## Picking a crystal from films that contain aluminium by its band gap

Which of 10 films that contain aluminium had a band gap of 0.9 eV, within 0.1 eV? To find out, we calculated the band gap of one candidate at a time, using PBE in the unnamed plane-wave code.

We began by looking up the mean nearest-neighbour distance of each candidate, which earlier calculations had already provided. These values are collected here.

```
candidate,crystal structure,film,mean nearest-neighbour distance (Å)
Al6CoNi3Ru2(010),Cmmm,12.5 Å,2.48
AlGaBAs3(11-20),P3m1,5.8 Å,2.23
AlB2P3(110),Cmc2_1,15.5 Å,2.03
ZnAlInO4(11-20),R3m,4.9 Å,1.90
AlNi(11-20),–,"8 Å, Al at the surface",2.45
Al2Ni3Sn(11-20),–,"8 Å, Sn at the surface",2.46
Al2CS(11-20),R3m,8.7 Å,2.01
Al4CuIr(11-20),R-3m,8.3 Å,2.48
Al3Au4Pb(100),–,"13 Å, Pb at the surface",2.64
Al5P3N2(11-20),R3m,7.2 Å,2.09
```

Our choice was guided by earlier results for films that contain aluminium. In those, a larger mean nearest-neighbour distance had mostly come with a smaller band gap.

The first candidate was ZnAlInO4(11-20), and its band gap came out as 1.2 eV.

The result was above the target. We therefore picked AlB2P3(110), with a larger mean nearest-neighbour distance of 2.03 Å, and got 0.9 eV.

That was close enough, and we had found the crystal we were after.